Shear strain between [110] and [001] required for a target mean nearest-neighbour distance in TiCu (P4/nmm)

Calculations with HSE12s in the unnamed code determine the shear strain between [110] and [001] at which the mean nearest-neighbour distance of TiCu (P4/nmm) comes to 2.574 Å, within 0.002 Å. The available settings are limited to 0, +0.75, +1.5 and +2.25 %.

Starting at 0 % gives a value of 2.596 Å.

With the extreme setting, the first result was too high. The search therefore continued on the one remaining side with +1.5 %, which gave 2.574 Å.

The target of 2.574 Å is met within the tolerance, and the search is complete.